Target: a volume per atom of 10.999 Å³ for Al5BPN5 (P3m1), with a tolerance of 0.009 Å³. The setting to vary is the strain along [0001] under uniaxial stress, and the calculations use PET-OMat-S in UPET. The settings available for the runs are 0, +0.8, +1.6 and +2.4 %, and no others.

At 0 %, the first result is 10.943 Å³.

So far the result is too low. We know that stretching a crystal usually gives it more volume, so the next run uses +0.8 %. It gives 11.001 Å³.

This meets the target of 10.999 Å³ within the tolerance. The search is complete.

Interpolated between the results, the setting for exactly 10.999 Å³ is about +0.772 %.